A search through crystals that contain aluminium for a wanted formation energy

To find the crystal among 9 crystals that contain aluminium whose formation energy is -0.5166 eV/atom, within 0.0700 eV/atom, the candidates were calculated one by one with VASP at the r2SCAN level. From earlier calculations, the mean nearest-neighbour distance is available for every candidate, as shown in the following table.

```
candidate,structure,mean nearest-neighbour distance (Å)
LiAl2,fluorite,2.576
AlCuPt,half-Heusler,2.472
AlFeBi2O6,R3,1.989
LaTa2AlO8,Cm,1.917
Al3InP3N,Pmm2,2.244
AlIn3SbAsP2,Cm,2.517
TiAl3C3,P6_3/mmc,2.030
AlBN2,P3m1,1.642
AlIn2AsN4,I-4,2.002
```

Previous results for crystals that contain aluminium reveal a tendency for a larger mean nearest-neighbour distance to accompany a higher formation energy, and the candidates were chosen with this in mind.

I started with AlFeBi2O6, and its formation energy comes out as -1.8861 eV/atom. As this is too low, a crystal with a larger mean nearest-neighbour distance was needed, so AlCuPt (mean nearest-neighbour distance of 2.472 Å) came next and gave -0.3072 eV/atom. The result is too high, which points to a smaller mean nearest-neighbour distance. The next candidate is therefore Al3InP3N, with a mean nearest-neighbour distance of 2.244 Å, and it gives -0.6380 eV/atom. This brings the search to an end without a result. The computed values and the rule behind the search point to a mean nearest-neighbour distance from 2.244 Å to 2.472 Å for the crystal we want, and the list of untried candidates contains nothing in that window. The closest we came was Al3InP3N, at -0.6380 eV/atom.